### Screening crystals that contain aluminium for a target minimum direct gap

The target was a minimum direct gap of 0.5 eV, within 0.1 eV, and the candidates were 10 crystals that contain aluminium. I calculated them one at a time with LDA in CP2K. Before these runs, the structures had already been relaxed with PBEsol. I already had the mean atomic mass for all candidates:

| candidate | mean atomic mass (u) |
|---|---|
| Al3Ga2In2P7 (I-4m2) | 47.63 |
| AlIn2P3 (Cm) | 58.26 |
| Sc3AlN4 (C2/m) | 27.23 |
| Al8Sb3AsP4 (R3m) | 48.75 |
| Sc2AlBiO6 (R3) | 42.19 |
| ScAlCu2O4 (C2/m) | 32.88 |
| ScAl2B2N5 (R3m) | 19.06 |
| ScAl3In2N6 (P31m) | 36.63 |
| GaAlSb2 (Pmc2_1) | 85.06 |
| MgZnAl4O8 (F-43m) | 23.26 |

In earlier results for crystals that contain aluminium, the minimum direct gap was mostly smaller when the mean atomic mass was higher, which I used to pick the next candidate.

My first pick was Sc3AlN4, with a result of 1.3 eV. The result was above the target, so the next candidate needed a higher mean atomic mass. I chose Sc2AlBiO6 (42.19 u), which gave 2.5 eV. The step to Sc2AlBiO6 led away from the target, against expectation, so the mean atomic mass did not tell the whole story. The search continued. Since the value was too high, I went for AlIn2P3, with a higher mean atomic mass of 58.26 u. It came out at 1.2 eV. That was too high, so I took a crystal with a higher mean atomic mass next: GaAlSb2, with a mean atomic mass of 85.06 u. It gave 0.4 eV. That was within the tolerance of the target, so this crystal was the one I was looking for.